### Which of the crystals that contain manganese meets a target Fermi velocity?

This study searches 12 crystals that contain manganese for a Fermi velocity of 3.36 ×10⁵ m/s within 0.10 ×10⁵ m/s. Each candidate is evaluated in turn with PBEsol as implemented in Quantum ESPRESSO.

The mean nearest-neighbour distance of each candidate, known from earlier calculations, is listed below.

```
candidate,structure,mean nearest-neighbour distance (Å)
MnCoNi2,P3m1,2.4049
Mn2CoNi,P2/m,2.4177
MnAuSi,half-Heusler,2.5612
MnCoSe,half-Heusler,2.3931
MnCoTe2,P-3m1,2.6378
MnCo,P4/mmm,2.4117
MnCoSb,half-Heusler,2.4805
MnZn3,Cu3Au type,2.6357
MnCoRu2,P3m1,2.4602
Mn2GaRh,P4/mmm,2.5965
MnFe3,Cmmm,2.4045
MnTe,rock salt,2.8091
```

The choice of candidates is guided by the observation, from earlier results for crystals that contain manganese, that a larger mean nearest-neighbour distance tends to coincide with a higher Fermi velocity.

We begin with Mn2CoNi, for which the Fermi velocity is 2.61 ×10⁵ m/s. As this falls short of the target, a crystal with a larger mean nearest-neighbour distance is chosen next: MnCoRu2, with 2.4602 Å, which gives 3.34 ×10⁵ m/s. The result agrees with 3.36 ×10⁵ m/s within the tolerance, so this crystal is the one sought.